The question considered here is at which pressure the band gap of NaMgHBr2 (Pmmm) reaches 3.60 eV, to within 0.01 eV. It is answered by calculations with PBEsol in Quantum ESPRESSO. It should be understood that results can be obtained solely at 0, 0.5, 1, 1.5 and 2 GPa.

At 0 GPa, the starting point, the result is 3.50 eV. The next run uses 1 GPa and gives 3.57 eV. It was chosen because the first run, at a setting at one end of the range, had given a value that was too low, which left only settings on one side. Drawing a straight line through the two most recent results, one expects the target at roughly 1.43 GPa. At 1.5 GPa, the nearest setting to this, the value is 3.60 eV. The result is thus close enough to the target, and the search is complete after three runs.

The table below records each run in the sequence in which it was performed.

<table>
<tr><th>pressure (GPa)</th><th>band gap (eV)</th></tr>
<tr><td>0</td><td>3.50</td></tr>
<tr><td>1</td><td>3.57</td></tr>
<tr><td>1.5</td><td>3.60</td></tr>
</table>